Finding the thickness of a film with (110) faces at which CdSe (zinc blende) has the desired minimum direct gap

Calculations with PBE+D4, run in CP2K, are used to find the thickness of a film with (110) faces that gives CdSe (zinc blende) a minimum direct gap of 1.9 eV within 0.1 eV. The available settings are limited to 4.3, 6.5, 8.7 and 10.9 Å, and no runs can be made at other values.

The first run, at 6.5 Å, gives 1.5 eV.
This is too low. One run does not show which direction to take, so a second run is made at 4.3 Å. It gives 2.0 eV.
Since this is within the tolerance, the search is closed, having taken two runs in total.